This memo sets out a search among 10 crystals that contain tin for a minimum direct gap of 1.9 eV within 0.1 eV, calculating one candidate at a time with rev-vdW-DF2 in VASP 6.6.1.

The table below lists the mean nearest-neighbour distance of every candidate, as obtained in earlier calculations.

| candidate | mean nearest-neighbour distance (Å) |
|---|---|
| HfPt2SnS8 (P2/m) | 2.443 |
| SnO (Pbcm) | 2.157 |
| TiSn3Se5S3 (P3m1) | 2.630 |
| CuSn2SbF8 (P4mm) | 2.196 |
| SnPb5O8 (P-1) | 2.153 |
| MgSnO2 (P2_1/m) | 2.043 |
| SnPb2Te2Se (P3m1) | 3.143 |
| Mg2SiSnSb4 (I-4) | 2.693 |
| SnS2 (R-3m) | 2.593 |
| MgSnO3 (R-3) | 2.055 |

For crystals that contain tin, previous results indicate that the minimum direct gap is mostly smaller where the mean nearest-neighbour distance is larger. The choice of the next candidate follows this trend. First candidate: TiSn3Se5S3, giving a minimum direct gap of 0.4 eV. The value falls short of the target. We therefore moved to MgSnO3, whose mean nearest-neighbour distance is smaller at 2.055 Å, and obtained 2.8 eV. From the last two results, a linear estimate puts the target at a mean nearest-neighbour distance of roughly 2.271 Å. Among those left, CuSn2SbF8 is nearest with 2.196 Å. It yielded 1.7 eV. The straight line through the two latest results meets the target at a mean nearest-neighbour distance of about 2.170 Å. Among the remaining crystals SnO, with 2.157 Å, is closest, and its result is 1.9 eV. The result lies within tolerance of the target of 1.9 eV, so the search closes with this crystal.